We look for a crystal among 12 crystals that contain yttrium whose density of states near the Fermi level is 0.75 states/eV per atom, within 0.04 states/eV per atom. The density of states near the Fermi level is calculated with LDA (VWN), using FLEUR, for one candidate after the other. The crystal structures were relaxed beforehand with r2SCAN, a different method from the one used for these calculations. The table below lists the mean atomic mass of each candidate, which is already known.

```
candidate                 mean atomic mass (u)
YCuO3 (cubic perovskite)                  40.1
LaYP2 (P4/mmm)                            72.4
YRu2P2 (I4/mmm)                           70.6
YNbCoAu (Amm2)                           109.4
LuYAl6 (P4/mmm)                           53.2
LaYSb2 (P4/mmm)                          117.8
YHg (CsCl type)                          144.7
YPt3 (Cu3Au type)                        168.5
YNiC2 (Amm2)                              42.9
LuYTl6 (P4/mmm)                          186.3
La2Y2Si3 (P-6m2)                          77.1
YAl3 (Cu3Au type)                         42.5
```

Among crystals that contain yttrium, earlier results suggest that the density of states near the Fermi level is mostly higher when the mean atomic mass is higher. The search makes use of this trend.

For LuYAl6, the first candidate, the calculated density of states near the Fermi level is 0.34 states/eV per atom.

That is too low. Moving to a higher mean atomic mass, we take YNbCoAu, whose mean atomic mass is 109.4 u. Its result is 0.54 states/eV per atom.

Drawing a straight line through the previous two points, the target should be near a mean atomic mass of 168.4 u. The nearest remaining candidate is YPt3, at 168.5 u, which gives 0.76 states/eV per atom.

Since this is close enough to 0.75 states/eV per atom, we have found the crystal and stop here after three runs.